Among 16 crystals of space group Fmm2, a crystal with a volume per atom of 25.4 Å³, within 0.7 Å³, was sought. The volume per atom was calculated for one candidate at a time with GFN1-xTB in tblite.

Each candidate is listed below with its mean atomic mass, which was available before the search.

| candidate | mean atomic mass (u) |
|---|---|
| AlGaAsP | 50.65 |
| Al2Ga2SbAs3 | 67.49 |
| Al2Ga5InSb2P6 | 59.17 |
| Si3Ge4Sn | 61.69 |
| InB6N7 | 19.84 |
| Al2Ga2As3P | 56.14 |
| Al2Ga2AsP3 | 45.16 |
| Ge3Sn | 84.15 |
| BP | 20.89 |
| Al2In2AsP3 | 56.43 |
| SiGe5Sn2 | 78.58 |
| Ru | 101.07 |
| Si4Ge3Sn | 56.12 |
| BN | 12.41 |
| Si2Ge4SnPb | 84.07 |
| Ga3InAs2P2 | 66.97 |

Among crystals of space group Fmm2, a higher mean atomic mass has mostly gone with a larger volume per atom in earlier results, and the selection was made accordingly. The calculation for Al2Ga2AsP3, taken first, yields 22.0 Å³. This is below the target, so a crystal with a higher mean atomic mass was chosen next: Al2Ga5InSb2P6, whose mean atomic mass is 59.17 u. It gives 23.7 Å³. A straight line through the last two points reaches the target at a mean atomic mass of about 73.18 u. Among the candidates not yet calculated, SiGe5Sn2 (78.58 u) is closest and yields 25.7 Å³. The target is met by SiGe5Sn2, which gives 25.7 Å³. The search took three runs.